### Tuning the density of HgS (P6_3mc) by biaxial strain in the (0001) plane

To find the biaxial strain in the (0001) plane at which HgS (P6_3mc) has a density of 7.76 g/cm³ within 0.01 g/cm³, runs at several settings are calculated with PBEsol+D3(BJ) in Quantum ESPRESSO 7.5. Calculations are available only at 0, +0.75, +1.5 and +2.25 %.

Starting at 0 %, the result is 7.81 g/cm³. So far the value is too high. It is known that stretching a crystal usually lowers its density, and this points to +1.5 % as the next setting. The calculation there gives 7.70 g/cm³. Drawing a straight line through the last two results puts the target near +0.68 %. The run is made at +0.75 %, the nearest available setting, and gives 7.76 g/cm³. This meets the target of 7.76 g/cm³ within the tolerance, which ends the search.